What share of Se replaced by Te brings the lattice parameter c of MgCdSeS (Pmm2) to 5.95 Å? We accept anything within 0.01 Å and find it with PET-OMAD-S calculations in UPET. The settings we can run are 0, 25, 50, 75 and 100 %, and those are the only ones available to us.

First we try 0 %. The result is 5.84 Å. Starting at the edge of the available settings gave a value below what we want. Nothing lies past that edge, so the search can only continue inward, with 25 %. That run gives 5.89 Å. Putting a straight line through the last two results puts the target at roughly 55 %. The closest setting is 50 %, and there we get 5.95 Å. That is within the tolerance of the target, so the search ends here.